### Finding the pressure that gives Sr2TiMnO6 (P4/mmm) the wanted volume per atom

This search concerns Sr2TiMnO6 (P4/mmm). We want the pressure at which its volume per atom is 10.74 Å³, within 0.03 Å³. All runs use PBEsol in GPAW. You can run the calculation at 0, 4, 8 and 12 GPa, but at no other setting.

First we calculate at 0 GPa. This gives 11.39 Å³. The current value is too high. Because pressure lowers the volume per atom, the next setting is 8 GPa. This run gives 10.95 Å³.

From the last two runs, a straight line points to about 11.8 GPa. We use 12 GPa, the nearest available setting. The result is 10.76 Å³. The result is within the tolerance. The search is done.